**Co2Ni2RuSi10 (R-3m): strain normal to the plane controlled by biaxial strain in the (0001) plane**

Which biaxial strain in the (0001) plane gives Co2Ni2RuSi10 (R-3m) a strain normal to the plane of 2.733 %, to within 0.300 %? SevenNet-l3i5 runs in SevenNet settle this. Only the settings -2, -1, +1 and +2 % are available for runs.

A first run at +2 % yields -2.445 %. +1 % is chosen next, because the value is too low and a crystal that is stretched in a plane usually gets thinner across it. It gives -1.238 %.

By a straight line through the last two points, the target lies at about -2.3 %. -2 % is nearest and gives 2.733 %. This meets the target: -2 % gives 2.733 %, after three runs.